The aim of this search is to find which of 9 crystals of three elements has a minimum direct gap of 2.80 eV, within 0.09 eV. The minimum direct gap is calculated for one candidate at a time with r2SCAN in GPAW.

The mean atomic mass of each candidate is already known and is listed in the following table.

```
candidate	structure	mean atomic mass (u)
In6As5P	Pm	91.2
HfSnO4	I4_1md	60.2
AlGa5Sb6	P3m1	92.2
TiGeO4	P-42_1m	30.7
Si2Ge3Sn	Cc	65.5
NbCoSn	half-Heusler	90.2
LuNbO4	Cmmm	55.3
Pb3Se2S	Immm	135.3
Mg5Te3Se2	C2/m	66.2
```

Earlier results for crystals of three elements show that those with a higher mean atomic mass mostly have a smaller minimum direct gap, and this guides the choice of candidates. The first candidate is NbCoSn, whose minimum direct gap comes out as 1.55 eV. Since the value falls short of the target, the next candidate was chosen with a lower mean atomic mass. This is LuNbO4, at 55.3 u, and the result was 2.84 eV. This identifies the crystal sought, and no further candidates need to be examined.